This section looks for the biaxial strain in the (0001) plane at which the density of ZrTa4W3C8 (R3m) comes to 13.938 g/cm³ (to within 0.020 g/cm³). The calculations use PET-MAD-S 1.6 in UPET. Calculations can be run only at the following settings: -2.4, -1.6, -0.8 and 0 %.

Starting at 0 %, we obtain 13.739 g/cm³.

The current value is too low. It is known that stretching a crystal usually lowers its density, so the appropriate next step is -1.6 %, for which the value is 13.980 g/cm³.

The target lies between the results at -1.6 % and at 0 %, so the next run is at -0.8 %, between the two. It gives 13.861 g/cm³.

The target of 13.938 g/cm³ lies between the results for -1.6 % and -0.8 %, which are neighbouring settings, yet neither result falls within the tolerance. The closer of the two is -1.6 %, with 13.980 g/cm³. A straight line between the two results reaches the target at about -1.32 %.